10 crystals of space group I-4m2. Looking for a mean nearest-neighbour distance of 2.9624 Å (within 0.0200 Å). One calculation per candidate, r2SCAN in VASP. Each candidate's mean atomic mass is already available. Here it is.

```
candidate	mean atomic mass (u)
In2SnTe4	122.7
ZrCoRuSi2	61.5
GaInAsP	72.6
NbAl2Ni	51.4
LaSiGe	79.9
BaCaCu4O4	49.6
Pb4TeSeS2	137.4
NaTlSe2	96.3
AlIn2P3	58.3
Hg5SeS4	121.0
```

For crystals of space group I-4m2, a higher mean atomic mass mostly goes with a larger mean nearest-neighbour distance. That is from earlier results. We use it to pick the next candidate. First candidate: AlIn2P3. Mean nearest-neighbour distance: 2.4674 Å. This is below the target, so a crystal with a higher mean atomic mass is next: Hg5SeS4, with 121.0 u. It gives 2.5846 Å. Under target, so higher mean atomic mass next. Candidate Pb4TeSeS2, mean atomic mass 137.4 u. Result: 2.9859 Å. The value is too high. With a lower mean atomic mass of 122.7 u, In2SnTe4 is next and gives 2.9520 Å. This crystal is the one we wanted. Search done after four runs.